The question addressed here is what pressure gives CaZn2P2 (P-3m1) a mean nearest-neighbour distance of 2.46 Å, allowing a deviation of 0.01 Å. It is answered by calculations with PET-MAD-S 1.6+D3(BJ) in UPET. Runs can be carried out at 0, 5, 10 and 20 GPa and at no other settings.

Starting at 0 GPa, the calculation returns 2.51 Å.
The result up to this point is too high. Given that pressure usually brings the atoms closer together, the setting 10 GPa is taken next, and it gives 2.43 Å.
According to a straight line through the last two values, the target should be met at roughly 6.3 GPa. The run at 5 GPa, the nearest setting available, gives 2.46 Å.
The run at 5 GPa, giving 2.46 Å, lies within the tolerance, which ends the search after three runs.